Using r2SCAN in GPAW 26.7.0, we look for the biaxial strain in the (001) plane that brings the in-plane stress of In2TeS (Fmmm) to −0.6 GPa, with a tolerance of 0.1 GPa. The available settings are limited to -1, -0.5, +0.5 and +1 %.

The first calculation is done at +1 %. It comes out at 0.6 GPa. Our current value is too high, and more stretching needs more tensile stress. The search therefore moves to +0.5 %, which gives 0.3 GPa. A straight line through the last two runs reaches the target at about −1.00 %. The nearest setting available is −1 %, which gives −0.6 GPa. This is close enough to the target, and no further runs are needed.